Using r2SCAN in VASP 6.6.1, we look for the thickness of a film with (110) faces at which the band gap of CaO (rock salt) equals 2.692 eV to within 0.004 eV. We did not relax the structures again, since they had already been relaxed with PBE. Keep in mind that calculations are available only at 3.4, 6.8, 10.2 and 13.7 Å, so the answer has to be one of these settings.

Starting at 3.4 Å, we find 2.811 eV.
Result of the first run, at an extreme setting: too high. Settings on one side are therefore excluded, and 10.2 Å is run next. It gives 2.703 eV.
Not far enough yet. A run further along, at 13.7 Å, yields 2.694 eV.
This is within the tolerance, so the search stops here.

All runs discussed so far are collected below in the order in which they were made.

```
thickness (Å)	band gap (eV)
3.4	2.811
10.2	2.703
13.7	2.694
```